Finding a crystal with a given effective electron mass among sheets that contain selenium

The aim of this search is to find which of 11 sheets that contain selenium has an effective electron mass of 0.24 mₑ, within 0.02 mₑ. The effective electron mass is calculated with LDA in PySCF for one candidate at a time. The geometries were taken from an earlier relaxation with PBE+D3(BJ). The following table collects the band gap of every candidate, taken from earlier calculations.

```
candidate,form,band gap (eV)
As2Se3,2 layers,0.668
Sn2SeS3,3 layers,1.033
Sn3Se4S2,single layer,0.798
Sb2TeSeS,2 layers,0.406
AuAsP2Se7,single layer,0.521
GaInSe3,single layer,0.298
BiSb3Te4Se2,2 layers,0.408
Bi2Sb2Te5Se,3 layers,0.302
WMoSe4,2 layers,1.092
MoSe2,3 layers,0.908
GeSn3Se8,single layer,0.346
```

Earlier results for sheets that contain selenium indicate that a larger band gap mostly goes together with a larger effective electron mass. The choice of candidates was based on this.

The first calculation is made for GaInSe3 and gives 0.14 mₑ. This is too low, so a crystal with a larger band gap is tried next: BiSb3Te4Se2, whose band gap is 0.408 eV. It gives 0.08 mₑ. The calculation for BiSb3Te4Se2 departs from the expected trend and moves away from the target. This indicates that other factors besides the band gap play a part. The search continues with the remaining candidates. Since the result lies below the target, the next candidate should have a larger band gap. This is AuAsP2Se7, with 0.521 eV, and its calculation gives 0.24 mₑ. Since this lies within the tolerance, the crystal in question is the one sought, and the search stops after three runs.